For Si (diamond), the biaxial strain in the (001) plane that gives a phonon-limited electron mobility at 300 K of 1772.71 cm²/(V s), within 10.00 cm²/(V s), is sought with PBEsol calculations in Quantum ESPRESSO. For the mobility, the bands were fitted to HSE06 in VASP, and the electron–phonon couplings come from a GGA in Quantum ESPRESSO. Runs can be made at -2.4, -1.6, -0.8 and 0 % and at no other settings.

A first calculation at −0.8 % yields 1745.77 cm²/(V s). Too low so far. With a single run the direction is unknown, so 0 % is tried next: 1476.43 cm²/(V s).

Wrong direction. The next run, at −2.4 % on the other side, gives 1773.79 cm²/(V s). The run at −2.4 % lands within tolerance: 1773.79 cm²/(V s). Total: three runs.